Search over biaxial strain in the (010) plane for a chosen mean nearest-neighbour distance of ZrTa3WC5 (Cm)

The mean nearest-neighbour distance of ZrTa3WC5 (Cm) was to be brought to 2.1915 Å, within 0.0007 Å, by choosing the biaxial strain in the (010) plane. Each run used PBEsol in VASP. Runs were possible only at -0.75, 0, +0.75 and +1.5 %.

A first calculation at 0 % returned 2.1986 Å.

It is known that stretching a crystal usually moves its atoms apart. Because the current value was too high, -0.75 % was chosen next. It gave 2.1917 Å.

As this lay within the tolerance, the search stopped here, having used two runs.